## Setting the lattice parameter a of Rb5PI2 (P4/mmm) through the pressure

To find the pressure for which the lattice parameter a of Rb5PI2 (P4/mmm) is 5.785 Å (within 0.020 Å), I ran a series of PBE+D3 calculations in SIESTA 5.4.2. Only 0, 0.5, 1 and 2 GPa can be used as settings.

A first run at 0 GPa results in 6.002 Å. The value so far is too high. Since pressure usually shortens the lattice parameters, I moved to 1 GPa, which gave 5.787 Å. The value is within the tolerance, so the search was complete after two runs.